**Adjustment of biaxial strain in the (001) plane to set the volume per atom of BN (zinc blende)**

This section finds, by GFN1-xTB calculations in tblite, the biaxial strain in the (001) plane at which the volume per atom of BN (zinc blende) comes within 0.030 Å³ of 5.839 Å³. Calculations are available only at -1.5, 0, +1.5 and +3 %.

Starting at +1.5 %, the value obtained is 6.018 Å³.

It is known that stretching a crystal usually gives it more volume. As the value so far is too high, the search continued with -1.5 %. The result was 5.762 Å³.

The straight line through the previous two results meets the target at roughly -0.6 %, so the next run is at 0 %, the closest setting available. It gives 5.890 Å³.

Neither -1.5 % nor 0 % gives a result within the tolerance, although the target 5.839 Å³ lies between their results and no setting lies between them. The better of the two is 0 %, at 5.890 Å³. The linear estimate for the target is about -0.6 %.